The target is a longitudinal speed of sound of 5.437 km/s, with a tolerance of 0.100 km/s. The candidates are 9 crystals of four elements. The longitudinal speed of sound comes from SevenNet-0 calculations in SevenNet, one crystal at a time. The table below gives the known mean atomic mass of every candidate.

| candidate | structure | mean atomic mass (u) |
|---|---|---|
| Zr2HfTiSi8 | Cm | 53 |
| CsRbCl2O6 | R3m | 39 |
| CoNi2RuSi8 | Cm | 42 |
| Mg3Zn2CdS6 | Pm | 42 |
| YAl2GaO6 | R3 | 31 |
| InNi2AuBi | P3m1 | 128 |
| AlGaInSb3 | P3m1 | 96 |
| ZnAg2PbS4 | I-42m | 77 |
| Cr3FeCo2O8 | R-3m | 33 |

Among crystals of four elements, those with a higher mean atomic mass mostly have a lower longitudinal speed of sound. The search uses this as a guide.

1. The search starts with YAl2GaO6. The result is 7.531 km/s.
2. Above the target. The search turns to ZnAg2PbS4, whose mean atomic mass is 77 u, a higher value. Its result is 3.544 km/s.
3. By a straight line through the last two results, the target lies at a mean atomic mass of about 55 u. Among those not yet calculated, Zr2HfTiSi8 is closest, with 53 u. Its result is 6.120 km/s.

This search ends with no crystal found. It used three runs. The wanted mean atomic mass is expected between 53 u and 77 u, based on the results and the search rule. The candidates not yet computed all fall outside that range. The best result is 6.120 km/s, obtained for Zr2HfTiSi8.